Searching among films with (100) faces for a chosen work function

Here 12 films with (100) faces are screened for a work function of 4.406 eV, within 0.050 eV. The work function of each candidate is computed separately with PBEsol in GPAW 26.7.0.

Earlier calculations give the mean nearest-neighbour distance of every candidate. These values are collected in the table below.

| candidate | crystal structure | film | mean nearest-neighbour distance (Å) |
|---|---|---|---|
| NiAg2Sn(100) | P4/nmm | 8.3 Å | 2.63 |
| FeNi(100) | P4/nmm | 7.3 Å | 2.39 |
| VAl3(100) | I4/mmm | 3.7 Å | 2.64 |
| WP(100) | Pnma | 11.4 Å | 2.44 |
| TaMo(100) | Cmmm | 6.4 Å | 2.63 |
| CuAu(100) | Pmmn | 5.6 Å | 2.52 |
| InBi(100) | – | 12 Å, Bi at the surface | 3.10 |
| Ba2Bi(100) | I4/mmm | 5.2 Å | 3.48 |
| YVAl6(100) | I4mm | 6.0 Å | 2.73 |
| Mo2AsP(100) | Pmn2_1 | 9.8 Å | 2.42 |
| TiTa(100) | Cmmm | 4.9 Å | 2.72 |
| InFe2Sb(100) | P2_1 | 5.0 Å | 2.47 |

Earlier results for films with (100) faces show that those with a larger mean nearest-neighbour distance mostly have a smaller work function. This guides the choice of candidates.

The search starts with CuAu(100), which gives 4.835 eV. Since the result lies above the target, a crystal with a larger mean nearest-neighbour distance is taken next: YVAl6(100), at 2.73 Å, which gives 4.111 eV. A straight line through the last two results puts the target at a mean nearest-neighbour distance of about 2.64 Å. Of the crystals left, VAl3(100) comes nearest (2.64 Å) and gives 4.437 eV. With this result, the target of 4.406 eV is met within the tolerance. The crystal sought has thus been found.